**Screening of crystals that contain cadmium by band gap**

The search covers 15 crystals that contain cadmium and seeks a band gap of 0.460 eV, within 0.100 eV. The band gap of each candidate is calculated separately with rSCAN in GPAW. The structures were taken from an earlier relaxation with r2SCAN. Each candidate's mean atomic mass is known in advance and appears in the following table.

```
candidate     structure  mean atomic mass (u)
Mg2Cd2Te2SeS       Pmm2                 79.96
CdHgTeS            P3m1                118.16
K2CdCl4          I4/mmm                 47.49
Cd2TeSe           P-4m2                107.85
CdZnS2             P3m1                 60.48
Mg2ZnCdS4            Cm                 44.33
CdO           CsCl type                 64.20
MnCdS2               Cm                 57.87
Mg2ZnCdSe4           Cm                 67.79
ZnCdTe2            P3m1                108.25
ScAlCd4O7      P6_3/mmc                 48.74
MgIn4CdSe8        F-43m                 87.70
CdGeP2            I-42d                 61.75
Cd6TeSeS4          P3m1                 84.11
MgIn4CdTe8        F-43m                115.49
```

For crystals that contain cadmium, earlier results indicate that the mean atomic mass and the band gap mostly move in opposite directions: a higher mean atomic mass tends to accompany a smaller value of band gap. The choice of candidates follows this.

1. The calculation for Mg2ZnCdS4, taken first, yields 2.611 eV.
2. The result lies above the target. The search therefore moves to MgIn4CdSe8, whose mean atomic mass is higher at 87.70 u, and obtains 1.017 eV.
3. From a linear estimate, the target corresponds to a mean atomic mass of about 102.86 u. The search continues with Cd2TeSe, whose mean atomic mass of 107.85 u is nearest, and obtains 0.866 eV.
4. Because the result is too high, CdHgTeS is calculated next. Its mean atomic mass of 118.16 u is higher, and it yields 0.000 eV.
5. A linear estimate from the last two results puts the target near a mean atomic mass of 112.68 u. The nearest remaining candidate is MgIn4CdTe8 (115.49 u), which yields 0.424 eV.

This crystal fulfils the condition, which concludes the search.